### Which of the films that contain gallium has the wanted surface energy?

Which crystal has a surface energy of 0.791 J/m², within 0.060 J/m²? There are 13 films that contain gallium to choose from. We calculate the surface energy for one at a time, with PET-OMAD-S+D3(BJ) in UPET 0.3.1.

We already know the mean nearest-neighbour distance of every candidate from earlier calculations. The values are as follows.

| candidate | crystal structure | film | mean nearest-neighbour distance (Å) |
|---|---|---|---|
| GaBPN(11-20) | R3m | 4.8 Å | 1.6837 |
| AlGa5N6(10-10) | P31m | 4.8 Å | 1.8583 |
| Sc2GaN3(001) | I4/mmm | 19.7 Å | 2.1144 |
| AlGa2Sb3(100) | I-4m2 | 6.6 Å | 2.6288 |
| Al2Ga3P5(11-20) | R3m | 5.8 Å | 2.3219 |
| GaIn2AsP2(100) | Imm2 | 8.2 Å | 2.4456 |
| Ga5As3P2(100) | Imm2 | 7.9 Å | 2.3554 |
| AlGa2As3(010) | Imm2 | 12.1 Å | 2.4205 |
| AlGaPN(11-20) | P3m1 | 3.5 Å | 1.9227 |
| Al2GaInN4(010) | Cm | 8.1 Å | 1.8871 |
| GaP(11-20) | wurtzite | 3.8 Å | 2.2856 |
| Al4GaP5(100) | Imm2 | 3.9 Å | 2.2900 |
| AlGaInAs3(010) | Imm2 | 6.2 Å | 2.4780 |

Earlier results for films that contain gallium show that those with a larger mean nearest-neighbour distance mostly have a lower surface energy. We use this to choose the next candidate. For GaIn2AsP2(100), the first candidate, we get 0.910 J/m². This is too high. So we pick a crystal with a larger mean nearest-neighbour distance: AlGaInAs3(010), with 2.4780 Å. It gives 0.929 J/m². The value for AlGaInAs3(010) went away from the target. The mean nearest-neighbour distance is clearly not the only factor. The search continues. We are too high. A crystal with a larger mean nearest-neighbour distance should help. AlGa2Sb3(100) has 2.6288 Å and gives 0.806 J/m². So this is the crystal we wanted. The search took three runs.